Which of the crystals that contain magnesium has the target volume per atom?

Using PBE in CP2K 2026.2, we go through 11 crystals that contain magnesium one by one, looking for a volume per atom of 12.7 Å³ within 0.8 Å³. We already have the mean atomic mass for all candidates, as listed below.

```
candidate    structure  mean atomic mass (u)
MgSiN2            R-3m                    20
MgCdTeSe        P4/mmm                    86
Mg3Se2S          I-4m2                    44
MgO        zinc blende                    20
MgO              Pm-3n                    20
MgZn7O8             Pm                    38
BaMg4           I4/mmm                    47
Na4MgAu           I422                    52
Mg3Ni3As4        P-43m                    55
MgSe       zinc blende                    52
MgZnAl4O8        F-43m                    23
```

Past results for crystals that contain magnesium point the way: a higher mean atomic mass has mostly come with a larger volume per atom, and the choice follows from that.

To start, we calculate Mg3Ni3As4 and get 19.2 Å³.

Being too high, this points towards a lower mean atomic mass. The candidate MgZn7O8, with a mean atomic mass of 38 u, gives 12.5 Å³.

That fits the target of 12.7 Å³, so this crystal is the answer.